The aim is to find the strain along [0001] under uniaxial stress that brings the mean nearest-neighbour distance of SiGe (wurtzite) to 2.3954 Å within 0.0030 Å, using MACE-MPA-0 calculations performed in MACE 0.3.16. The available runs are restricted to the settings -3.6, -2.4, -1.2 and 0 %.

At 0 %, the first run yields 2.4175 Å. As the current value is too high and stretching a crystal usually moves its atoms apart, the search moves to -1.2 %. The result there is 2.4148 Å. The direction of the last step was correct, but the target was not reached. Continuing to -3.6 % gives 2.3904 Å. The results at -3.6 % and -1.2 % enclose the target. A run at the intermediate setting -2.4 % gives 2.4036 Å. No available setting reproduces the target of 2.3954 Å within the tolerance. It lies between the results for the neighbouring settings -3.6 % and -2.4 %, of which -3.6 % is closer, with 2.3904 Å. Linear interpolation between the two gives about -3.1 %.